We calculate the volume per atom of 10 crystals of space group P-6m2 one after the other with PBE in VASP 6.6.1, until a value lies within 0.5 Å³ of 12.9 Å³.

Already available is the mean atomic mass of every candidate, as shown below.

```
candidate  mean atomic mass (u)
Hf3Br                    153.84
Tb3YPb                   154.58
Sc3C                      36.72
Be5Sn                     27.30
Cu5Mo                     68.95
Al7N                      25.36
MgZr2O3                   42.46
SiF2                      22.03
Be8H                       8.12
NbPdSe3                   87.25
```

Within crystals of space group P-6m2, earlier results link a higher mean atomic mass to a larger volume per atom in most cases. Candidates are chosen with this in mind.

1. The first candidate is Hf3Br, with a volume per atom of 21.7 Å³.
2. Above target, so the search moves to Cu5Mo, with a lower mean atomic mass (68.95 u), and obtains 12.9 Å³.

Cu5Mo meets the target with 12.9 Å³, after two runs.